Tuning the density of InAlN2 (P3m1) by biaxial strain in the (10-10) plane

At which biaxial strain in the (10-10) plane does the density of InAlN2 (P3m1) reach 5.405 g/cm³, within 0.010 g/cm³? We answer this with calculations using PET-MAD-S 1.6 in UPET 0.3.1. Only the following settings can be used in a run: -2, -1, 0, +1 and +2 %.

Starting at 0 %, the calculation gives 5.474 g/cm³. The next run uses +2 % and gives 5.337 g/cm³. This choice follows from two facts: the value so far is too high, and stretching a crystal usually lowers its density. A linear estimate from the last two runs puts the target near +1.0 %. We use the closest available setting, +1 %. It gives 5.405 g/cm³. The value is close enough to the target of 5.405 g/cm³, so no further run is needed.